I used optB88-vdW in VASP to find which of 11 crystals of space group P-43m reaches a volume per atom of 32.5 Å³. The tolerance was 0.7 Å³, and each run covered one candidate. This table lists the known mean atomic mass of every candidate.

```
candidate  mean atomic mass (u)
Ga4PN3                       44
Si7C                         26
Si3C5                        18
Mg4TeSe3                     58
Hg4TeSe3                    146
Hf3GeO8                      61
Hf3TiO8                      59
Hf3SnO8                      65
CdHg3S4                     105
Zn4TeSe3                     78
Al4PN3                       23
```

I went by a trend seen in earlier results for crystals of space group P-43m. Those with a higher mean atomic mass mostly have a larger volume per atom.

The first candidate is Hf3TiO8. Its volume per atom comes out as 10.8 Å³.

This falls short. Hg4TeSe3 has a higher mean atomic mass, 146 u, so I tried it next. It gives 32.1 Å³.

That matches the target of 32.5 Å³. The search ends with this crystal, after two runs.